Which of the crystals with the Heusler structure has the wanted shear modulus

Which of 14 crystals with the Heusler structure has a shear modulus of 59 GPa, within 4 GPa? The shear modulus is calculated for one candidate at a time with PBE in SIESTA. Below is the formation energy for every candidate. These values were calculated earlier.

| candidate | formation energy (eV/atom) |
|---|---|
| Li2InCu | -0.13 |
| Li2LaIn | -0.33 |
| LuMgHg2 | -0.80 |
| TiAlRu2 | -0.77 |
| TaAlRu2 | -0.73 |
| LiAl2Rh | -0.70 |
| Li2LaCd | -0.11 |
| LuMgZn2 | -0.36 |
| Li2LaGa | -0.28 |
| Li2LaAl | -0.19 |
| TiCo2Hg | -0.12 |
| Li2LaSn | -0.49 |
| NbAlRu2 | -0.65 |
| LiMg2Pt | -0.62 |

Earlier data on crystals with the Heusler structure link the formation energy to the shear modulus. A higher formation energy there mostly means a lower shear modulus. This directs the search.

1. The first run is for TiCo2Hg. Its shear modulus is 45 GPa.
2. Below the target. The search turns to Li2LaAl, whose formation energy is -0.19 eV/atom, a lower value. Its result is 26 GPa.
3. Li2LaAl did not behave as the rule of thumb expects. Its result went further from the target. So the formation energy alone does not decide. Since the result was too low, we chose LuMgZn2, with a lower formation energy of -0.36 eV/atom. It gave 49 GPa.
4. Linear estimate from the last two results: formation energy of about -0.43 eV/atom. Nearest remaining candidate: Li2LaSn, at -0.49 eV/atom. Result: 31 GPa.
5. The run for Li2LaSn went the wrong way. The formation energy evidently does not settle the outcome by itself. To bring the value up, the next candidate has a lower formation energy: LiAl2Rh (-0.70 eV/atom). The result is 59 GPa.

This crystal is the match. The search took five runs.